This brief seeks the biaxial strain in the (100) plane that brings the density of Ta2O5 (Pmmn) to 7.46 g/cm³ within 0.01 g/cm³, using PET-OMat-S in UPET. Runs can be performed only at -0.5, 0, +0.5 and +1 %.

A first run at 0 % yields 7.41 g/cm³. Current value: too low. As stretching a crystal usually lowers its density, the search turns to −0.5 %, which returns 7.46 g/cm³. That meets the target of 7.46 g/cm³ within the tolerance, and the search stops after two runs.